Step by step: choosing the pressure for a wanted volume per atom in C (diamond)

In this example we wanted to know at which pressure the volume per atom of C (diamond) reached 5.50 Å³, within 0.01 Å³. We answered this with PBEsol calculations in Quantum ESPRESSO. We could only run calculations at 0, 3, 6, 9 and 12 GPa, so we limited the search to these settings.

At 0 GPa, the first calculation gave 5.61 Å³. We were too high at this stage. Since pressure lowers the volume per atom, we moved to 6 GPa, on the side that should correct this. That run gave 5.54 Å³. We drew a straight line through the last two results. It crossed the target at about 9.4 GPa, so we ran the nearest available setting, 9 GPa, and got 5.50 Å³. Since this was close enough to the target of 5.50 Å³, no further runs were needed.

Here are all of the runs from this walkthrough, listed in the order they were made.

| pressure (GPa) | volume per atom (Å³) |
|---|---|
| 0 | 5.61 |
| 6 | 5.54 |
| 9 | 5.50 |